Calculations with PET-OMat-S in UPET 0.3.1 are used to find the biaxial strain in the (001) plane at which the volume per atom of Ti2Ag (I4/mmm) equals 17.19 Å³ within 0.02 Å³. The choice is limited to -1, 0, +1 and +2 %, since calculations are possible at these settings and at no others.

First, +2 %: the run gives 17.56 Å³.

It is known that stretching a crystal usually gives it more volume. Because the current value is too high, the next run used +1 % and obtained 17.44 Å³.

The last two runs, joined by a straight line, point to about −1.1 %. At −1 %, the nearest available setting, the result is 17.19 Å³.

This meets the target. The answer is −1 %, with 17.19 Å³, found in three runs.